This search targets a band gap of 2.301 eV, within 0.050 eV, among 11 crystals of space group Cmcm. Each candidate is calculated separately with rev-vdW-DF2 in Quantum ESPRESSO.

Previous calculations provide the following values of volume per atom for the candidates:

| candidate | volume per atom (Å³) |
|---|---|
| AgCl | 20.1 |
| TiSe5 | 24.3 |
| InI | 37.1 |
| TaPtTe5 | 28.3 |
| Sn2SbS2I3 | 30.2 |
| Ge2SbS2I3 | 28.2 |
| CoSnH3 | 10.5 |
| CoSbH3 | 10.8 |
| Ge2SbSe2I3 | 29.8 |
| TlCl | 30.5 |
| CuBiSeCl2 | 23.0 |

Prior data on crystals of space group Cmcm link a larger volume per atom with a larger band gap in most cases. This relation directs the search.

The first candidate is CoSnH3, with a band gap of 0.000 eV. Since the value lies below the target, we choose TlCl, a crystal with a larger volume per atom (30.5 Å³). It returns 2.305 eV. No further candidates need to be examined, since this crystal meets the tolerance.